### Determination of the strain along [001] under uniaxial stress at which V2ZnO6 (C2/m) attains a specified minimum direct gap

A value of the strain along [001] under uniaxial stress is sought for which V2ZnO6 (C2/m) has a minimum direct gap of 4.23 eV, within 0.01 eV. The minimum direct gap is calculated with HSE12 using VASP 6.6.1. The geometries used here had been relaxed with r2SCAN. Only the settings -2, -1, 0, +1 and +2 % can be used for runs.

The initial run is carried out at 0 % and gives 4.14 eV.

This is too low. Since one run does not show which direction to take, a second run is made at +1 %, giving 4.18 eV.

A straight line through the last two runs reaches the target at about +2.3 %. The nearest available setting, +2 %, gives 4.24 eV.

The result agrees with the target, 4.23 eV, to within the tolerance. The search is therefore stopped.